The search looks among 10 crystals that contain oxygen for one with a formation energy of −1.35 eV/atom ± 0.08 eV/atom. Candidates are calculated one by one with SevenNet-l3i5 in SevenNet 0.13.0.

The table below lists the volume per atom of every candidate, taken from earlier calculations.

```
candidate                  volume per atom (Å³)
Al3GaO6 (Cm)                              10.02
BaTiSnPbO6 (Aem2)                         15.49
BaSrTiSnO6 (Pmm2)                         13.63
HfTi2NbO8 (P-4m2)                         10.71
CaSc2HfO6 (R3)                            12.75
KBiO2 (R-3m)                              18.00
GeCO4 (C2)                                14.52
BaTi2PbO6 (Imm2)                          13.32
LaAlO3 (cubic perovskite)                 11.07
CaHf2PbO6 (Pmm2)                          14.29
```

Among crystals that contain oxygen, a larger volume per atom has mostly gone with a higher formation energy in earlier results, and the search uses this as a guide.

For CaHf2PbO6, the first candidate, the formation energy comes out at −2.93 eV/atom. Too low. Next is KBiO2, whose volume per atom is larger at 18.00 Å³. Result: −1.31 eV/atom. With this result the crystal in question is found, after two runs.